The question is which of 16 crystals that contain germanium has an estimated Vickers hardness of 13 GPa. A tolerance of 1 GPa is allowed. Each candidate is calculated one at a time with PET-OMat-S in UPET 0.3.1.

The mean nearest-neighbour distance of every candidate is known from earlier calculations. It is shown below.

```
candidate  structure  mean nearest-neighbour distance (Å)
Si7Ge5            Cm                                 2.39
Si3Ge3Sn2         Cm                                 2.49
Si5GeSnC        Amm2                                 2.21
SiGe5C2        P-42m                                 2.17
Si4Ge3C        P-43m                                 2.16
Si2GeC3       P6_3mc                                 1.90
Si9Ge            I-4                                 2.37
Si7Ge3Sn4       Imm2                                 2.49
Si6Ge3C           Cm                                 2.23
Ge7C5             R3                                 1.86
Ge5Sn2C          R3m                                 2.38
GeSn3C2       P6_3mc                                 2.29
Si4GeC5         P3m1                                 1.90
SiGeSnN4      P2_1/m                                 1.82
Si3GeSnC          Cm                                 2.14
Si8Ge3C5          Cm                                 2.00
```

We limit the rule to crystals that contain germanium. For these, earlier results show that a larger mean nearest-neighbour distance mostly means a lower estimated Vickers hardness. The next candidate is chosen accordingly.

The search begins with Si9Ge. It gives 9 GPa. Too low. The next candidate needs a smaller mean nearest-neighbour distance. We take Si6Ge3C, at 2.23 Å. The result is 9 GPa. The result lies below the target. So we move to a smaller mean nearest-neighbour distance. Si3GeSnC, with 2.14 Å, gives 6 GPa. Si3GeSnC breaks the rule of thumb. Its result moved away from the target. The mean nearest-neighbour distance does not settle the matter alone. We keep searching. Since the value is below the target, the search moves to a crystal with a smaller mean nearest-neighbour distance, namely Si2GeC3 (1.90 Å), which gives 25 GPa. A linear estimate asks for a mean nearest-neighbour distance of about 2.05 Å. Of the remaining crystals, Si8Ge3C5 is nearest, with 2.00 Å. This gives 13 GPa. This crystal meets the target of 13 GPa. The search stops here.